This section shows how to search a set of 14 crystals that contain oxygen for a maximum zone-centre phonon frequency without LO shift of 911.2 cm⁻¹, within 20.0 cm⁻¹. The maximum zone-centre phonon frequency without LO shift of each candidate is calculated in turn with MACE-MPA-0 in MACE. For each candidate, the mean nearest-neighbour distance is known from earlier calculations and is shown below.

\begin{tabular}{lrr}
\hline
candidate & structure & mean nearest-neighbour distance (Å) \\
\hline
Cs2SiPbO4 & P-3m1 & 2.4535 \\
Li2MgSi2O6 & R-3 & 1.7295 \\
Sc3Zn2InO8 & R-3m & 2.0762 \\
Ag3PO4 & P-43n & 1.8881 \\
La2MgHfO6 & R-3 & 2.1392 \\
Lu4NbAlO10 & Cc & 1.9357 \\
Ca3ZrSn2O9 & Cmmm & 2.1433 \\
Ba2SrZr3O9 & P-3m1 & 2.2894 \\
In2Cd3SiO8 & Cm & 2.0175 \\
Ca2ZrTiO6 & Pmm2 & 2.0101 \\
LaTi2AuO6 & P4/mmm & 2.1091 \\
SnPb3O & Pm-3m & 2.7457 \\
Y2TaNbO8 & P2 & 1.9939 \\
HfNbSnO6 & Imm2 & 2.1872 \\
\hline
\end{tabular}

For crystals that contain oxygen, earlier results suggest a simple rule: where the mean nearest-neighbour distance is larger, the maximum zone-centre phonon frequency without LO shift is mostly lower. We let this rule guide the search.

To begin with, we calculate Y2TaNbO8 and find a maximum zone-centre phonon frequency without LO shift of 766.3 cm⁻¹. Because this is too low, the next run is for Ag3PO4, a crystal with a smaller mean nearest-neighbour distance (1.8881 Å). It yields 904.8 cm⁻¹. With this result we have found the crystal we were looking for, and no further candidates need to be examined.